Protocol: the biaxial strain in the (001) plane needed for a target mean nearest-neighbour distance of ZrO2 (P4_2/nmc)

I want to find the biaxial strain in the (001) plane at which ZrO2 (P4_2/nmc) has a mean nearest-neighbour distance of 2.0859 Å, within 0.0020 Å. For this, I run PBEsol calculations in Quantum ESPRESSO 7.5. I can run the calculations only at the following settings: 0, +1.2, +2.4 and +3.6 %.

I start at +2.4 %. The result is 2.0962 Å. The last run left the value too high. Given that stretching a crystal usually moves its atoms apart, the next setting should be +1.2 %. With it I get 2.0850 Å. The target of 2.0859 Å is reached at +1.2 %, with 2.0850 Å. This concludes the search after two runs. Interpolating between the runs, I would expect exactly 2.0859 Å at about +1.30 %.